**Search over biaxial strain in the (0001) plane for a target effective electron mass of K2TaNbO6 (R3m)**

Target: an effective electron mass of 1.523 mₑ (tolerance 0.050 mₑ) for K2TaNbO6 (R3m), to be reached by adjusting the biaxial strain in the (0001) plane. Method RPBE, code GPAW. Structure relaxation was done separately, with PBE, before these calculations. Runs are possible at 0, +1.5, +3 and +4.5 % only.

At 0 %, the result is 0.627 mₑ.

The value from the first run, taken at a range limit, is under the target. The search continues on the one open side with +3 %, which gives 1.536 mₑ.

This matches the target within tolerance. Two runs in total.